The task is to find which of 10 point defects in crystals that contain cadmium has a defect formation energy of 7.897 eV, give or take 0.300 eV. Each candidate is calculated in turn with PBE, using GPAW 26.7.0. Previous calculations have established the outward shift of the neighbours of every candidate. These values are collected in the following table.

```
candidate,crystal structure,defect,mean outward shift of neighbours (Å)
CdSnCl6,–,"Cl-on-Sn antisite, sheet, cell of 32 atoms",0.033
Zn3CdSe2S2,P3m1,"Zn vacancy (next to 4 Se), cell of 31 atoms",-0.091
Cd4SeS3,P-43m,"Se vacancy, cell of 31 atoms",-0.354
CdPtF6,R-3,"Pt vacancy, cell of 31 atoms",0.445
ZnCdGe2O6,R3,"Ge vacancy (site 1 of 2), cell of 39 atoms",0.349
CdSe,zinc blende,"Se-on-Cd antisite, cell of 32 atoms",0.051
RbCdF3,cubic perovskite,"F vacancy, cell of 39 atoms",-0.053
AlInCdO4,R3m,"In vacancy, cell of 27 atoms",0.212
CdPb2SeS2,P3m1,"S vacancy (next to 3 Cd and 3 Pb), cell of 23 atoms",0.005
Zn2CdO3,P3m1,"Zn vacancy (site 2 of 2), cell of 23 atoms",0.218
```

Earlier results for point defects in crystals that contain cadmium show that those with a larger outward shift of the neighbours mostly have a higher defect formation energy as well. This trend guides the choice among the candidates.

Starting with the F vacancy in RbCdF3, we find a defect formation energy of 4.810 eV. This is too low, so the next candidate should have a larger outward shift of the neighbours: the In vacancy in AlInCdO4, with 0.212 Å. It gives 8.008 eV. This result is within the tolerance, and so this crystal is the answer to the search.